This search uses CHGNet 0.3.0 in the chgnet package to find the biaxial strain in the (001) plane at which LaAl2BiO6 (I-42m) reaches a mean nearest-neighbour distance of 2.0314 Å within 0.0009 Å. The calculations can only be run at the following settings: -1.5, -0.75, 0, +0.75 and +1.5 %.

Our first calculation is at 0 %. The result is 2.0389 Å.

The result so far is too high. Since stretching a crystal usually moves its atoms apart, the next setting should lie on the side that corrects this, so we ran -1.5 %, which gave 2.0289 Å.

The results at -1.5 % and 0 % bracket the target. A run at -0.75 %, between the two, gives 2.0335 Å.

Neither -1.5 % nor -0.75 % gives a result within the tolerance, although the target of 2.0314 Å lies between them and they are neighbours among the available settings. We therefore take -0.75 % as the closest, with 2.0335 Å. If the result changed linearly between the two, the target would be reached at about -1.09 %.